# Searching crystals of space group P2_1/c for a wanted formation energy

We look among 13 crystals of space group P2_1/c for one with a formation energy of -3.301 eV/atom, within 0.100 eV/atom. Each candidate is calculated separately with PBE in VASP. Previous calculations have already given the volume per atom of all candidates, summarised below.

```json
[
  {"candidate": "CrPbP", "volume per atom (Å³)": 20.48},
  {"candidate": "Ag2Te", "volume per atom (Å³)": 23.45},
  {"candidate": "CsBSe3", "volume per atom (Å³)": 31.24},
  {"candidate": "HfTiO4", "volume per atom (Å³)": 11.67},
  {"candidate": "LaNiGe", "volume per atom (Å³)": 20.79},
  {"candidate": "CdSb4", "volume per atom (Å³)": 33.95},
  {"candidate": "Pd2SiGe", "volume per atom (Å³)": 15.83},
  {"candidate": "Pt2SiGe", "volume per atom (Å³)": 16.12},
  {"candidate": "Y2ZrCdO6", "volume per atom (Å³)": 14.14},
  {"candidate": "HgSb4", "volume per atom (Å³)": 34.49},
  {"candidate": "LaTaO4", "volume per atom (Å³)": 13.95},
  {"candidate": "La2Co3Si2", "volume per atom (Å³)": 18.39},
  {"candidate": "Al9Ir2", "volume per atom (Å³)": 16.43}
]
```

Among crystals of space group P2_1/c, a larger volume per atom has so far mostly gone with a higher formation energy. This guides the choice of the next candidate.

We start with Pt2SiGe and obtain -0.569 eV/atom.

That is too high, so the next candidate has a smaller volume per atom: HfTiO4, with 11.67 Å³. It gives -3.276 eV/atom.

We have found the crystal we were looking for, after two runs.